Our aim was to tune the biaxial strain in the (0001) plane until the band gap of GaInP2 (R3m) came within 0.010 eV of 0.538 eV. All runs were done in CP2K 2026.2 with PBE+D3(BJ). Only the settings -1.5, 0, +1.5 and +3 % were possible for the runs.

The first run, at 0 %, gives 0.622 eV. This is too high, and one run cannot tell us which way to go, so we tried +3 % next. It gives 0.462 eV. Following a straight line through the two latest points, the target should be at roughly +1.6 %. At +1.5 %, the closest setting available, we get 0.543 eV. We stopped here, since this result is within the tolerance. In total the search took three runs.